Which of these 15 crystals that contain copper reaches a mean nearest-neighbour distance of 2.64 Å, within 0.02 Å? We find out by running TPSS in VASP on one candidate after another. We start from the known mean atomic mass of each candidate:

```
candidate,structure,mean atomic mass (u)
Cu3AsSe4,P-43m,73
CoCu,Cmmm,61
CuIr,Cmmm,128
Ni4CuSn5,P4/m,89
La2CuO4,I4/mmm,58
BaGaCuP2,I-4m2,67
TaCu3S4,P-43m,62
CuSbF4,R-3m,44
CuBiF4,R-3m,58
Sr2Cu2SeSF2,P4mm,56
Cu2AgPd3Sn2,Pm,99
VGaCu4Se8,C2,72
TiCu3,Cu3Au type,60
NbCu3S4,P-43m,51
AlNiCu2,R-3m,53
```

Earlier results for crystals that contain copper show that those with a higher mean atomic mass mostly have a larger mean nearest-neighbour distance. We use this to guide the choice. We begin with TaCu3S4, which gives 2.34 Å. Below the target, so we choose Cu2AgPd3Sn2, whose mean atomic mass of 99 u is higher, and obtain 2.74 Å. By a linear estimate, the target should sit at a mean atomic mass near 90 u. So we try Ni4CuSn5, whose mean atomic mass of 89 u is closest, and obtain 2.71 Å. Going by a straight line through the last two points, a mean atomic mass of about 66 u should hit the target. The nearest candidate left is BaGaCuP2 (67 u), giving 2.63 Å. That matches 2.64 Å within the tolerance, so this crystal is our answer.